We want the biaxial strain in the (001) plane at which Mg3ZnO4 (Cmmm) has a static permittivity of 15.96. A tolerance of 0.20 is allowed. The runs use PBE in the unnamed plane-wave code. Runs are possible only at -1.2, 0, +1.2 and +2.4 %.

The search begins at -1.2 %, where the value is 13.66. As the first run was made at an end of the range and fell short, there is just one direction left to explore. Trying 0 % gives 14.58. The value moved the right way. It is still short of the target. At +2.4 %, further on, it is 17.80. Draw a straight line through the last two points. It hits the target near +1.0 %. The next run is at +1.2 % and gives 15.90. The result lies within the tolerance, so the search is over.